**Searching crystals of space group Cm for a target effective hole mass**

This section searches 11 crystals of space group Cm for one whose effective hole mass is 0.749 mₑ, within 0.090 mₑ. Each candidate is calculated in turn with PBEsol in CP2K. The crystal structures had been relaxed with r2SCAN before these calculations.

The table below collects the minimum direct gap of the candidates, as found in earlier calculations.

```
candidate    minimum direct gap (eV)
Si7GeC8                        2.218
ZrHfSi2O8                      4.447
Ta2Nb4O15                      2.825
AlIn3B2N6                      0.730
AlGa2In2P5                     1.222
Si7SnC8                        1.631
CdCu2SiSeS3                    0.737
Al2In3As3P2                    0.755
TaVMoO8                        1.486
ZrHfGe2O8                      3.816
MgCd6Te6Se                     0.622
```

Since earlier results for crystals of space group Cm show a larger minimum direct gap mostly going with a larger effective hole mass, the minimum direct gap is used to guide the choice.

The first candidate is ZrHfGe2O8, and its effective hole mass comes out as 2.309 mₑ. This is above the target, and Si7GeC8 is chosen next for its smaller minimum direct gap of 2.218 eV. It yields 0.737 mₑ. This crystal is the one that was looked for, and the search ends after two runs.